This section describes a search among 10 films with (110) faces for a surface energy of 1.74 J/m² (tolerance 0.07 J/m²). Candidates were calculated sequentially with PET-OMat-S in UPET.

The table below gives the mean nearest-neighbour distance of each candidate, taken from earlier calculations.

| candidate | crystal structure | film | mean nearest-neighbour distance (Å) |
|---|---|---|---|
| BaGe2(110) | I4_1/amd | 10.0 Å | 2.77 |
| AlNi(110) | CsCl type | 10.1 Å | 2.46 |
| ScAuGe(110) | half-Heusler | 6.7 Å | 2.70 |
| TiTaC2(110) | P4/mmm | 6.6 Å | 2.16 |
| MnNi(110) | CsCl type | 10.1 Å | 2.48 |
| ZnTe(110) | zinc blende | 8.7 Å | 2.63 |
| AlGaIrRu(110) | P4mm | 4.2 Å | 2.57 |
| TaNiSi(110) | half-Heusler | 9.9 Å | 2.39 |
| FeCo2NiB2(110) | Fmm2 | 7.2 Å | 2.03 |
| Sn(110) | fcc | 8.5 Å | 3.18 |

Previous results for films with (110) faces show a general tendency for the surface energy to be lower when the mean nearest-neighbour distance is larger, and candidates were chosen with this in mind. Starting with AlNi(110), the calculated surface energy is 1.57 J/m². Being below the target, this result points to a smaller mean nearest-neighbour distance. TaNiSi(110), with 2.39 Å, was therefore calculated next and gives 1.73 J/m². This is the crystal sought, identified after two runs.